### Searching crystals that contain titanium for a wanted formation energy

The target is a formation energy of -2.0955 eV/atom, within 0.1000 eV/atom, among 10 crystals that contain titanium. Each candidate's formation energy is calculated in turn with PBE in VASP. Previous calculations provide the mean nearest-neighbour distance for all candidates, as follows:

```
candidate,structure,mean nearest-neighbour distance (Å)
HfTiS2O2,Cmmm,2.1881
Ca2ZrTiO6,Amm2,2.0037
Li4TiS3O,Cmc2_1,2.0953
TiBO3,R-3c,1.5273
Mg2TiGeO6,R3,1.9177
Ti3AlC,Pm-3m,2.2628
Ti3S2,R32,2.4153
TiNbAl10,P312,2.8032
TiAlRu2,P4/mmm,2.6304
NaLaTi2O6,Amm2,2.0550
```

In earlier results for crystals that contain titanium, the formation energy was mostly higher where the mean nearest-neighbour distance was larger. I took this as the guide for the search.

The search begins with NaLaTi2O6, whose formation energy is -3.0610 eV/atom. The result is below the target, so I took Ti3S2, with a larger mean nearest-neighbour distance of 2.4153 Å. It gives -0.9468 eV/atom. The last two results give a linear estimate of about 2.2195 Å for the mean nearest-neighbour distance. Among the remaining candidates, HfTiS2O2 is nearest at 2.1881 Å. It gives -2.1057 eV/atom. This is the crystal I was looking for, so the search ends here.